The thickness of a film with (11-20) faces giving an electron affinity of 3.724 eV ± 0.020 eV for ZnCdSe2 (P3m1) is sought. Runs are made with r2SCAN in the unnamed plane-wave code. Calculations can be carried out at 6.2, 8.2, 10.3 and 12.4 Å and at no other settings.

At 8.2 Å, 3.885 eV is obtained. This is too high. The direction is not known from one run, so a second run is made at 10.3 Å. It gives 3.961 eV. Wrong direction. A run on the other side, at 6.2 Å, gives 3.732 eV. This meets the target of 3.724 eV within the tolerance. No further runs were made.